This record follows a search for the pressure that brings the mean nearest-neighbour distance of TiAlBi2O6 (Fm-3m) to 2.0623 Å, within 0.0020 Å. All runs used r2SCAN in VASP. Calculations are available only at the following settings: 0, 3, 6 and 9 GPa.

A first calculation at 6 GPa yields 2.0457 Å. At this point the result is too low. It is known that pressure usually brings the atoms closer together. The search therefore continues with 3 GPa, and the value becomes 2.0558 Å. Drawing a straight line through the last two results, we expect the target at about 1.1 GPa. The run at 0 GPa, the nearest setting we can use, gives 2.0665 Å. Neither 0 GPa nor 3 GPa, which are adjacent settings, gives a result within the tolerance, although 2.0623 Å falls between their results. Of the two, 0 GPa is closer, with 2.0665 Å. A linear estimate places the crossing at about 1.2 GPa.